Calculations with PBE in ABINIT 10.8.3 are used to determine the biaxial strain in the (001) plane at which NbWMo2 (P2/m) has a density of 12.037 g/cm³, within 0.020 g/cm³. Because the runs were restricted to -2, -1, 0, +1 and +2 %, intermediate settings are not considered here.

The search begins at +2 %, where the result is 11.626 g/cm³. As the result is too low and stretching a crystal usually lowers its density, the search moves to +1 %. That run gives 11.754 g/cm³. A linear estimate based on the last two results gives about -1.2 %. At -1 %, the nearest available setting, the value is 11.997 g/cm³. Further along in the same direction, at -2 %, the calculation gives 12.112 g/cm³, as the previous step was too short. The target 12.037 g/cm³ falls between the results for -2 % and -1 %, which are adjacent settings. Both miss the tolerance. Closest: -1 %, at 11.997 g/cm³. A straight line between the two results crosses the target near -1.3 %.